Using PBEsol in VASP, we calculate the linear thermal expansion coefficient at 300 K of 13 crystals of two elements one after the other until one reaches 2.93 ×10⁻⁶/K within 0.60 ×10⁻⁶/K. The starting point is the Debye temperature of each candidate, which earlier calculations supply as follows.

```
candidate,elastic Debye temperature (K)
LaSn3 (Cu3Au type),228.8
BeS (zinc blende),713.5
CuPt (R-3m),332.6
Al3Pd5 (Cmmm),387.6
YGe (Cmcm),366.2
SiSe2 (P4_12_12),225.3
Si3Sn (P-3m1),392.7
HfIr3 (Cu3Au type),384.5
AlCu (WC type),429.1
Si7Ge (R3m),567.6
GeSe2 (I-42d),169.2
AlAg (I4_1/amd),189.1
LaPt (Cmcm),169.9
```

The choice of the next candidate follows a trend seen in earlier results for crystals of two elements: a higher Debye temperature mostly comes with a smaller linear thermal expansion coefficient at 300 K.

We take Al3Pd5 first and obtain a linear thermal expansion coefficient at 300 K of 11.39 ×10⁻⁶/K.

We are above the target and move to Si7Ge, whose Debye temperature of 567.6 K is higher. This gives 2.97 ×10⁻⁶/K.

Si7Ge meets the target with 2.97 ×10⁻⁶/K, after two runs.